Here we search among crystals. There are 8 crystals of the NiAs type to choose from. We want a lattice parameter a of 4.007 Å (within 0.020 Å). Each calculation uses the unnamed code with rVV10 and covers one candidate. Each candidate's mean atomic mass is known in advance. The table gives it:

```
candidate,mean atomic mass (u)
GeTe,100.11
SnS,75.38
GeS,52.34
TiCu,55.71
CuBi,136.26
GeSe,75.80
AlCu,45.26
CuSn,91.13
```

We can use a trend seen in crystals of the NiAs type. Those with a higher mean atomic mass mostly have a larger lattice parameter a.

Candidate one is GeS, with a result of 3.822 Å. Since the value is too low, a crystal with a higher mean atomic mass is chosen next. This is GeSe, with 75.80 u, and it gives 3.987 Å. We have found the crystal we were looking for. The search is over.